# How to pick, from crystals that contain indium, a crystal with a chosen volume per atom

We want to find, among 12 crystals that contain indium, a crystal with a volume per atom of 21.458 Å³, allowing 0.400 Å³ either way. The volume per atom is calculated for one candidate after another with PBEsol in VASP 6.6.1. The table below gives the mean atomic mass of each candidate, which we know beforehand.

```
candidate,structure,mean atomic mass (u)
AlGaInAs3,I4mm,72.7
Sc2InN3,I-4m2,41.1
ZnInPTe,R3m,84.7
Li2LaIn,Heusler,66.9
Na3InO2,Pmmm,36.0
In2CdSnAsP3,Cm,78.6
AlIn2AsP2,I-4m2,65.6
Ga4InAs2N3,R3m,58.6
AlIn3S4,Pm,62.5
InAg9AuBi,Pm,124.3
AlIn3SbP3,R3m,73.3
In2TeSe,P4/mmm,109.1
```

Among crystals that contain indium, earlier results show that the volume per atom is mostly larger when the mean atomic mass is higher. This guides our choice of candidate.

To begin, we take In2CdSnAsP3, which gives 25.931 Å³. The result is above the target. Following the rule of thumb, we move to a lower mean atomic mass and choose Ga4InAs2N3 (58.6 u), which gives 16.370 Å³. From a linear estimate through the last two points, the target lay near a mean atomic mass of 69.2 u. The nearest candidate left was Li2LaIn, with 66.9 u. Its result was 21.703 Å³. This is within the tolerance of the target, so this crystal is the one we were looking for.